We look for the pressure at which VB2 (P6/mmm) has a linear thermal expansion coefficient at 300 K of 4.95 ×10⁻⁶/K. A result within 0.06 ×10⁻⁶/K of this counts as a match. All runs use PBEsol in VASP 6.6.1. Before we look for an answer, keep in mind that calculations can only be run at a fixed set of settings, namely 0, 5, 10 and 15 GPa.

As a starting point we choose 0 GPa, and the calculation gives 5.38 ×10⁻⁶/K. With 10 GPa, the next run gives 4.57 ×10⁻⁶/K. We chose this setting because the first run, made at one end of the range, gave a value that was too high, which leaves only the settings on one side. A straight line through the last two runs reaches the target at about 5.3 GPa. The nearest setting available is 5 GPa, and it gives 4.94 ×10⁻⁶/K. Because this is within the tolerance, the search is finished after three runs.

For reference, here are all the runs from this example, listed in the order they were made.

| pressure (GPa) | linear thermal expansion at 300 K (×10⁻⁶/K) |
|---|---|
| 0 | 5.38 |
| 10 | 4.57 |
| 5 | 4.94 |